## The transverse strain of FeNiS4 (P2/m) as a function of the strain along [100] under uniaxial stress

In this section I look for the strain along [100] under uniaxial stress that brings the transverse strain of FeNiS4 (P2/m) to 0.132 %, within 0.030 %, with calculations done in MACE 0.3.16 at the MACE-MPA-0 level. Only the settings -1, -0.5, +0.5 and +1 % were available for the runs.

The search begins at +1 %, where the result is -0.286 %. Physics gives a clear hint here: a crystal that is stretched in one direction usually shrinks across it. With the value too low, the next setting to try was +0.5 %, and it produced -0.142 %. A straight line through the last two runs reaches the target at about -0.45 %, so the next run was made at the nearest available setting, -0.5 %, which gives 0.148 %. As this falls within the allowed deviation from 0.132 %, the search stopped here, having taken three runs in total.